Calculations with r2SCAN in GPAW were run to find the pressure that brought the mean nearest-neighbour distance of Cu2AgSb (F-43m) to 2.752 Å within 0.002 Å. Runs were possible only at 0, 2, 4 and 6 GPa.

A first calculation at 6 GPa returned 2.738 Å. It was known that pressure usually brings the atoms closer together. As the current value was too low, the search moved to 2 GPa, which gave 2.769 Å. The last two runs, joined by a straight line, indicated about 4.2 GPa. At 4 GPa, the closest available, the result was 2.753 Å. This was within the tolerance, and the search ended after three runs.